Determination of the pressure at which Sb (bcc) attains a target density

The aim was to find the pressure for which the density of Sb (bcc) equals 7.94 g/cm³ to within 0.02 g/cm³. To this end, HSEsol calculations were run with VASP 6.6.1. Calculations can be performed only at the following settings: 0, 1, 2 and 4 GPa.

Initially, 1 GPa was used, and 8.04 g/cm³ was obtained.

A value that is too high has been obtained up to this point. Since pressure raises the density, the setting 0 GPa is selected next, and the result is 7.94 g/cm³. The target of 7.94 g/cm³ is thus met within the tolerance, and the search is ended after two runs.